For SiC (zinc blende), we look for the share of C replaced by Ge that gives a mean nearest-neighbour distance of 2.120 Å (within 0.030 Å). Calculations with LDA in CP2K will tell us. The answer must come from the settings we can actually run. Those are 0, 25, 50, 75 and 100 %, and only those.

We start at 25 %. The result is 1.974 Å. That is too low. One run does not tell us which way to go. So we make a second run, at 50 %. It gives 2.047 Å. A linear estimate from the last two runs puts the target near 75 %. We take the closest setting we have, 75 %. The result is 2.125 Å. That is within the tolerance, so the search ends.